## Search over biaxial strain in the (001) plane for a target minimum direct gap in AlIn3P4 (P-43m)

At what biaxial strain in the (001) plane does the minimum direct gap of AlIn3P4 (P-43m) come to 1.21 eV, within 0.01 eV? To answer this, we carried out WC calculations with GPAW 26.7.0. The setting can take only the values -2.4, -1.2, 0, +1.2 and +2.4 %, and no other values were available for the calculations.

A first run at -2.4 % gives 1.23 eV. Because the first run was made at an extreme setting and its value came out too high, the search can move in one direction only. With 0 %, the result is 1.18 eV.

Fitting a straight line to the last two points gives an estimate of about -1.4 %. The next run is at the nearest available setting, -1.2 %, and gives 1.21 eV. This is within the tolerance, so the search is complete.